Among 12 crystals of four elements, the aim was to find one whose elastic constant C13 is 77.34 GPa, give or take 4.00 GPa. Each candidate was calculated in turn with PET-OMat-S, using UPET.

The table below gives the volume per atom for each candidate, taken from earlier calculations.

```
candidate    structure  volume per atom (Å³)
MnFe5Co2Pt2     P4/mmm                12.420
TiMoCN          P4/mmm                10.076
ScFeBi2O6           R3                13.472
CaFe2PbO6       P4/mmm                11.695
Ba4HgSnS6        P-3m1                30.002
ScGaBi2O6           R3                13.305
MgZn2Hg2Te5      I-4m2                33.393
CdGePN            P3m1                18.759
Li2TaNbO6         P4/m                11.696
Sc6AlGaC2       P4/mmm                18.200
Sr2NbVO6        P4/mmm                13.116
Al3CoNiRh         P4mm                12.427
```

Among crystals of four elements, a larger volume per atom usually goes with a lower elastic constant C13, at least in earlier results. That steered which candidates I picked. I started with CdGePN, which came out at 34.36 GPa. That is too low, so the next candidate had a smaller volume per atom: MnFe5Co2Pt2, at 12.420 Å³. It gave 177.27 GPa. A straight line through the last two results puts the target at a volume per atom of about 16.853 Å³. Of those left, Sc6AlGaC2 comes nearest with 18.200 Å³, and it gave 40.17 GPa. With the result too low, I turned to Sr2NbVO6, which has a smaller volume per atom (13.116 Å³), and obtained 78.72 GPa. So this is the crystal in question, and the search ended after four runs.